Goal of this workflow: among 14 films that contain silicon, find one whose minimum direct gap is within 0.1 eV of 2.3 eV. The candidates are calculated one at a time in VASP at the PBEsol level.

Each candidate's mean nearest-neighbour distance is known from previous calculations and is listed below.

```
candidate          crystal structure                     film  mean nearest-neighbour distance (Å)
Cd2Si2AsP3(11-20)                  –   8 Å, As at the surface                               2.2983
SiGeO4(010)                       Pc                   21.2 Å                               1.6528
Li4SiGeO6(010)                    Cm                    4.7 Å                               1.7401
CaLi4MgSi2(11-20)                R3m                    4.5 Å                               2.6551
MgSiO3(100)                     Pnma                    7.4 Å                               1.7799
MgSiAs2(11-20)                  P3m1                    4.0 Å                               2.3371
LiSi2N3(110)                  Cmc2_1                    4.6 Å                               1.7269
SrAl2Si2(11-20)                    –   8 Å, Sr at the surface                               2.5990
MgSiN2(110)                    I-42d                    6.5 Å                               1.7790
Si2GeC(100)                   Pmn2_1                    6.8 Å                               1.9754
Si2Ge2SbN3O2(100)                  –  10 Å, Sb at the surface                               1.8115
SnSiO4(100)                      I-4                   10.5 Å                               1.6962
ZrSiN2F2(010)                      –    7 Å, F at the surface                               1.7443
Zn2SiO4(110)                   I-42d                    9.9 Å                               1.7085
```

For films that contain silicon, earlier calculations suggest that as mean nearest-neighbour distance rises, minimum direct gap tends to fall. The choice of the next candidate follows this trend.

The first candidate is CaLi4MgSi2(11-20), and its minimum direct gap comes out at 0.3 eV.

Since we fell short, the next choice is Cd2Si2AsP3(11-20), with a smaller mean nearest-neighbour distance of 2.2983 Å. Its result is 0.7 eV.

The result is below the target. Next is Si2Ge2SbN3O2(100), whose mean nearest-neighbour distance is smaller at 1.8115 Å, and it comes out at 1.1 eV.

Below target. Going to a smaller mean nearest-neighbour distance, we calculate SiGeO4(010) (1.6528 Å) and get 2.9 eV.

Drawing a straight line through the two latest results, we expect the target near a mean nearest-neighbour distance of 1.7057 Å. The closest remaining candidate is Zn2SiO4(110) (1.7085 Å), which gives 2.3 eV.

This crystal meets the target within the tolerance. The search took five runs in total.